Task: find which of 11 crystals of space group Pm has a maximum zone-centre phonon frequency without LO shift of 319.8 cm⁻¹, within 20.0 cm⁻¹. The maximum zone-centre phonon frequency without LO shift is calculated for one candidate at a time, with PET-OMAD-S in UPET 0.3.1.

Earlier calculations give the volume per atom of each candidate:

| candidate | volume per atom (Å³) |
|---|---|
| Si4GeSnP8 | 20.93 |
| Ag6AsPS8 | 21.18 |
| Al2GaBN4 | 9.48 |
| ZrPt3Si3Ge | 15.73 |
| In6AsP5 | 25.86 |
| Ti3VSi4 | 14.06 |
| Hf3Si5Ge4C4 | 14.60 |
| AlIn3Sb2As2 | 29.87 |
| AlGa3As3P | 22.08 |
| Zr3HfSi4 | 17.14 |
| Ta2VCN2 | 10.70 |

Earlier results on crystals of space group Pm are used here. In that group, the maximum zone-centre phonon frequency without LO shift is mostly lower where the volume per atom is larger. The first run is on Al2GaBN4. It gives 902.9 cm⁻¹. Too high. We choose In6AsP5, with a larger volume per atom of 25.86 Å³. It gives 328.6 cm⁻¹. This is the crystal in question, and the search is done.